This search looked for the biaxial strain in the (001) plane that brought the in-plane stress of GdZn2AgPt2 (Imm2) to −2.3 GPa, within 0.4 GPa, using PET-OMat-S calculations in UPET 0.3.1. The calculations could be set up only at the following settings: -2.4, -1.2, +1.2 and +2.4 %.

A first run was made at +2.4 %, giving 3.3 GPa. The last value was too high. The next setting, +1.2 %, was taken from the side indicated by the fact that more stretching needs more tensile stress, and the run gave 1.9 GPa. The straight line through the two latest points met the target at about −2.4 %. At −2.4 %, the nearest available setting, the result was −4.6 GPa. A straight line through the last two runs reached the target at about −1.1 %. The nearest available setting was −1.2 %, which gave −2.1 GPa. This met the target within the tolerance. In all, four runs were made.

The table below lists all runs described above, in the order in which they were made.

```
strain (%)	in-plane stress (GPa)
2.4	3.3
1.2	1.9
-2.4	-4.6
-1.2	-2.1
```